### Searching crystals of space group P4/mmm for a chosen elastic constant C13

Which of 9 crystals of space group P4/mmm has an elastic constant C13 of 39.12 GPa, within 2.00 GPa? To find out, we calculate the elastic constant C13 with PET-MAD-S 1.6 in UPET, one candidate at a time.

From previous calculations, the candidates have these values of formation energy:

| candidate | formation energy (eV/atom) |
|---|---|
| MgHgS2 | −0.8522 |
| KBr2Cl | −1.1981 |
| AlTlBi2 | 0.1654 |
| BaSrLi2Cl6 | −2.4763 |
| CsHg4As3 | −0.0198 |
| K2PdF4 | −2.4072 |
| RbWN2F | −0.9352 |
| CsSrBrCl2 | −2.5554 |
| Ta3Nb | −0.0030 |

For crystals of space group P4/mmm, earlier results show that formation energy and elastic constant C13 tend to rise together: a higher formation energy mostly means a higher elastic constant C13. We use this to pick the next candidate.

Our first calculation, for KBr2Cl, gives 0.87 GPa. The result is below the target, so we turn to a crystal with a higher formation energy, namely Ta3Nb (−0.0030 eV/atom), which gives 114.81 GPa. On a straight line through the last two results, the target falls at a formation energy of about −0.7969 eV/atom. So we try MgHgS2, the closest one left at −0.8522 eV/atom, and get 53.08 GPa. Drawing a straight line through the last two points suggests a formation energy of roughly −1.0442 eV/atom. The nearest remaining candidate is RbWN2F (−0.9352 eV/atom), which gives 38.42 GPa. So this is the crystal we set out to find, and it took four runs to get there.